## Which of the crystals that contain calcium has the wanted minimum direct gap?

We look for a minimum direct gap of 5.586 eV, to within 0.400 eV, among 13 crystals that contain calcium, calculating the candidates one by one with GLLB-SC in GPAW. Before these calculations, the structures were relaxed with a different method, LDA.

For every candidate we already know the mean atomic mass, given in the following table.

```
candidate	mean atomic mass (u)
Rb4Ca3CdCl12 (Im-3m)	50.0
CaZrO3 (P3m1)	35.9
BaCa2As2 (P-3m1)	73.5
Ba2CaWO6 (I4/m)	59.5
Ca4P2O (I4/mmm)	34.0
CaHfO3 (Pnma)	53.3
Ba2CaTeO6 (I4/m)	53.8
CaF2 (fluorite)	26.0
BaCa2Sb2 (P-3m1)	92.2
BaCa2Bi2 (P-3m1)	127.1
Sr2CaF6 (P-3m1)	36.6
BaCaHfTiO6 (I-4)	50.0
CaZrO3 (Pnma)	35.9
```

For crystals that contain calcium, earlier results suggest that the minimum direct gap is mostly smaller where the mean atomic mass is higher. We let this guide the search.

Starting with Sr2CaF6, we get 13.187 eV.

That is too high, so next comes a crystal with a higher mean atomic mass: BaCa2Sb2, whose mean atomic mass is 92.2 u. It gives 2.714 eV.

Drawing a straight line through the last two points, we expect the target at a mean atomic mass of roughly 77.0 u. BaCa2As2, with 73.5 u, is nearest among those left. Its result is 3.029 eV.

Since this falls short, the next candidate should have a lower mean atomic mass. We take Ba2CaTeO6, with 53.8 u, and get 6.308 eV.

From the last two results, a straight line reaches the target at a mean atomic mass of about 58.1 u. We take Ba2CaWO6 (59.5 u), the nearest remaining candidate, and get 5.345 eV.

The value agrees with the target within the tolerance, and the search is complete after five runs.